Here I determine, with PBE calculations in Elk, the biaxial strain in the (001) plane at which Cs2BrCl (P4/mmm) has a minimum direct gap of 4.800 eV within 0.010 eV. I used structures that had been relaxed beforehand with PBEsol. Runs were possible only at 0, +1.2, +2.4 and +3.6 %, so the answer is limited to these settings.

At 0 %, the first result is 4.872 eV.
At the extreme setting used first, the computed value is too high. The remaining settings lie on a single side, and +2.4 % is taken next. It gives 4.762 eV.
Drawing a straight line through the last two results, I expect the target at about +1.6 %. At +1.2 %, the nearest setting, I get 4.823 eV.
The search ends without a match. The target, 4.800 eV, falls between the results for the neighbouring settings +1.2 % and +2.4 %, and neither result is within the tolerance. My best run is +1.2 %, with 4.823 eV. A linear estimate between the two gives about +1.7 %.